The workflow calculates the band gap of 12 crystals that contain lithium, one at a time. It stops when a result lies within 0.1 eV of 2.8 eV. The calculations use HSE06 in VASP 6.6.1. The calculations start from structures that had already been relaxed with r2SCAN. The mean atomic mass of every candidate is already known and is listed below.

```
candidate,structure,mean atomic mass (u)
LiMgN,half-Heusler,15.1
NaLi2Lu3Rh3Sb3,Imm2,103.0
LiGaC,half-Heusler,29.6
Li7Mn4IrO12,C2,27.2
LiAlS2,P6_3/mmc,24.5
Li2MoGeSe6,R-3,65.6
Li2MoGeS6,R-3,37.5
NaLi2LaP2,P-3m1,39.6
Li3Cu5O4,C2,33.5
Li3Fe3NiO8,R-3m,25.0
LiMgAs,half-Heusler,35.4
Li3VO4,I-42m,17.0
```

Earlier results for crystals that contain lithium show that those with a higher mean atomic mass mostly have a smaller band gap. This guides the choice of candidates. Candidate one is LiMgN. It yields 3.6 eV. The value exceeds the target. A crystal with a higher mean atomic mass is chosen next: Li7Mn4IrO12, at 27.2 u. It gives 1.7 eV. A linear estimate from the last two results points to a mean atomic mass of about 20.2 u. The closest remaining candidate is Li3VO4, with 17.0 u. Its result is 5.7 eV. From the two latest results, a linear estimate puts the target at a mean atomic mass of 24.4 u. The next candidate is LiAlS2, whose mean atomic mass is 24.5 u. The calculation gives 2.9 eV. The sought crystal has been found. No further candidates are checked.